Search over share of W replaced by Ta for PtW3 (Pm-3n): the mean nearest-neighbour distance should come to 2.624 Å within 0.002 Å. Calculations: EAM, LAMMPS. Runs are limited to 0, 16.7, 66.7, 83.3 and 100 %.

Run 1 at 16.7 % yields 2.628 Å. The value is above the target, and the direction is not yet known. Second run at 66.7 % gives 2.659 Å. That went the wrong way. Trying 0 % instead gives 2.624 Å. This meets the target within the tolerance, and no further runs are needed.

All runs described above are listed below in the order in which they were made.

```
share replaced (%)  mean nearest-neighbour distance (Å)
16.7                                              2.628
66.7                                              2.659
0                                                 2.624
```